Searching crystals of space group I-42d for a target band gap

The band gap of 12 crystals of space group I-42d is not yet known. One with 4.228 eV, within 0.100 eV, is wanted. They are calculated one at a time with HSE06 in VASP 6.6.1.

The table below gives the mean nearest-neighbour distance of each candidate, taken from earlier calculations.

| candidate | mean nearest-neighbour distance (Å) |
|---|---|
| ZnBeSe2 | 2.30 |
| CdSiSb2 | 2.65 |
| Cd2SeS | 2.58 |
| InAgSe2 | 2.62 |
| MgHgS2 | 2.48 |
| GeO2 | 1.74 |
| CdSnP2 | 2.53 |
| AlCuTe2 | 2.61 |
| SiS2 | 2.13 |
| ZnP2C | 1.82 |
| InCuTe2 | 2.66 |
| GaCuS2 | 2.30 |

In crystals of space group I-42d, mean nearest-neighbour distance and band gap mostly move in opposite directions, according to earlier results. So a larger mean nearest-neighbour distance points to a smaller band gap. This guides the choice.

1. First comes CdSnP2, with a band gap of 1.209 eV.
2. The result is below the target, so a crystal with a smaller mean nearest-neighbour distance comes next. This is GeO2, with 1.74 Å. Its result is 5.859 eV.
3. A straight line through the last two results puts the target at a mean nearest-neighbour distance of about 2.02 Å. Of the candidates left, SiS2 is closest, at 2.13 Å. It gives 4.297 eV.

The target is met by SiS2, with 4.297 eV, after three runs.